Target for this series: a density of 2.451 g/cm³ for Si3CO8 (C2), within 0.007 g/cm³, by adjusting the biaxial strain in the (001) plane. Calculations are done with MACE-MPA-0 in MACE 0.3.16. No settings other than -1.5, -0.75, 0, +0.75 and +1.5 % could be computed in this series.

The initial run at 0 % returned 2.516 g/cm³. The present result is too high, and because stretching a crystal usually lowers its density, the appropriate side of the range is clear. The next run, at +1.5 %, returned 2.448 g/cm³. The target is thus met within the tolerance, and the search concludes.